Crystals of space group P-1 that contain oxygen: picking a crystal with the desired density

There are 13 crystals of space group P-1 that contain oxygen to choose from, and the goal is a density of 4.2 g/cm³ within 0.2 g/cm³. Candidates are calculated in turn with PET-MAD-S 1.6 in UPET 0.3.1. The following list gives the mean atomic mass of each candidate, known in advance.

```
candidate    mean atomic mass (u)
V2O5                           26
LuNb4AgO12                     47
HfSiGePbO8                     51
NaNbH3O                        22
La4LuSc3O12                    53
V2GaInO8                       35
LuTa4AgO12                     67
VCdAsO6                        37
HfSiGeSnO8                     44
Al2SiO5                        20
HfWSiGeO8                      49
LiGaMo2O8                      33
LuV4AgO12                      38
```

Earlier results for crystals of space group P-1 that contain oxygen show that those with a higher mean atomic mass mostly have a higher density. That guides the choice of the next candidate.

Starting with VCdAsO6, the calculated density is 5.2 g/cm³.

To bring the value down, the next candidate has a lower mean atomic mass: LiGaMo2O8 (33 u). The result is 4.2 g/cm³.

The value is acceptably close to 4.2 g/cm³, which makes this crystal the answer.